### Screening crystals of space group R-3m for a target longitudinal speed of sound

Among 14 crystals of space group R-3m, the search looks for one whose longitudinal speed of sound comes to 6.08 km/s, give or take 0.20 km/s, calculating candidates one by one with PBEsol in VASP.

The following table gives the known mean atomic mass for every candidate.

| candidate | mean atomic mass (u) |
|---|---|
| Sc2GeS | 48.65 |
| CdGeN2 | 53.26 |
| CsLaS2 | 83.98 |
| HgCN2 | 60.15 |
| CdPb3Te4 | 155.55 |
| Ni2PtSi4 | 60.69 |
| BaSnS2 | 80.04 |
| Ni3Pb2Se2 | 106.92 |
| TaV2B6 | 38.63 |
| AlCd | 69.70 |
| Zn2Al3InO8 | 32.47 |
| YScAl2N4 | 30.48 |
| Mg2AlGa3O8 | 29.48 |
| SrMgTe2 | 91.78 |

The choice is guided by a trend seen in earlier results for crystals of space group R-3m: those with a higher mean atomic mass mostly have a lower longitudinal speed of sound.

1. First in line is TaV2B6, with a calculated longitudinal speed of sound of 8.86 km/s.
2. Since the value is above the target, the search moves to a crystal with a higher mean atomic mass, namely CsLaS2 (83.98 u), which gives 3.97 km/s.
3. A straight line through the last two results puts the target at a mean atomic mass of about 64.41 u. Of the crystals left, Ni2PtSi4 comes closest with 60.69 u, and it gives 6.04 km/s.

The result sits close enough to the target to settle the matter, and the search ends with this crystal after three runs.